### Adjusting strain along [0001] under uniaxial stress to reach a set transverse strain for Mg2Zn2CdO5 (R3m)

Calculations with PET-OMAD-S in UPET 0.3.1 are used to find the strain along [0001] under uniaxial stress at which the transverse strain of Mg2Zn2CdO5 (R3m) equals 0.541 % to within 0.090 %. The available settings are limited to -3, -1.5, +1.5 and +3 %, and no runs are possible in between.

A first run at -3 % gives a value of 0.954 %.

The result so far is too high, and a crystal that is stretched in one direction usually shrinks across it. On that basis the search continues with +1.5 %, which returns -0.439 %.

A straight line through the last two runs reaches the target at about -1.7 %. The nearest available setting, -1.5 %, gives 0.485 %.

That meets the target of 0.541 % within the set tolerance, so no further runs are needed.